Choice of biaxial strain in the (0001) plane for a target maximum zone-centre phonon frequency without LO shift of AlBiO3 (R-3)

For AlBiO3 (R-3), the biaxial strain in the (0001) plane giving a maximum zone-centre phonon frequency without LO shift of 759.2 cm⁻¹ (within 2.0 cm⁻¹) is determined by r2SCAN+D4 calculations in the unnamed code. Only the settings -1.2, 0, +1.2 and +2.4 % are accessible to the calculations.

At 0 %, the first run yields 745.6 cm⁻¹.

Since the value is too low and one point gives no direction, +1.2 % is tried next, giving 731.0 cm⁻¹.

The last two runs, joined by a straight line, point to about −1.1 %. The nearest setting, −1.2 %, gives 760.1 cm⁻¹.

The result meets the target of 759.2 cm⁻¹ within tolerance, so the search stops here, after three runs.

The runs, listed in the order in which they were made:

```
strain (%)  max. phonon at Γ, no LO shift (cm⁻¹)
0                                          745.6
1.2                                        731.0
−1.2                                       760.1
```